Calculations with WC in Elk 10.4.9 are used, one candidate at a time, to find which of 12 crystals that contain sulfur reaches a band gap of 2.763 eV, allowing 0.080 eV. All structures were first relaxed with PBE, and the properties were then calculated on those geometries. The mean atomic mass of every candidate is already known and is listed below.

\begin{tabular}{lrr}
\hline
candidate & structure & mean atomic mass (u) \\
\hline
Cd2Hg2SeS3 & P3m1 & 100.14 \\
Cd2SeS & P3m1 & 83.96 \\
Li2ZnSnS4 & I-4 & 40.78 \\
Al2CS & R3m & 24.51 \\
Zn2SeS & P-4m2 & 60.45 \\
CdS & zinc blende & 72.23 \\
Mg4Se3S & Pm-3m & 45.77 \\
Yb4SO3 & Pm-3m & 96.53 \\
Ag3SI & R3 & 96.51 \\
MgS & rock salt & 28.18 \\
Hg2SeS & R-3m & 128.05 \\
CaTiSO2 & P4/mmm & 30.40 \\
\hline
\end{tabular}

For crystals that contain sulfur, earlier calculations indicate that where the mean atomic mass is higher, the band gap is mostly smaller. This trend steers the search. First to be calculated is CdS, which comes out at 0.869 eV. To bring the result up, a crystal with a lower mean atomic mass is needed, and MgS, with a mean atomic mass of 28.18 u, gives 2.713 eV. The result lies within the allowed deviation from the target, and this crystal ends the search.